Goal: find the pressure that gives Cd2TeSe (P3m1) a mean nearest-neighbour distance of 2.5766 Å, to within 0.0090 Å. Each run is an LDA calculation in VASP. Calculations exist for 0, 2, 4 and 8 GPa and for no other settings.

A first calculation at 0 GPa returns 2.6540 Å. So far the result is too high. We know that pressure usually brings the atoms closer together. This points to 2 GPa, which gives 2.6232 Å. A linear estimate from the last two runs points to about 5.0 GPa. We run the nearest setting, 4 GPa, and get 2.5967 Å. That is closer, but not there yet. Going further, to 8 GPa, gives 2.5529 Å. No setting meets the target. 4 GPa and 8 GPa are neighbours, and the target of 2.5766 Å lies between their results. Neither is within the tolerance. The closest is 4 GPa, with 2.5967 Å. A straight line between the two reaches 2.5766 Å at about 5.8 GPa.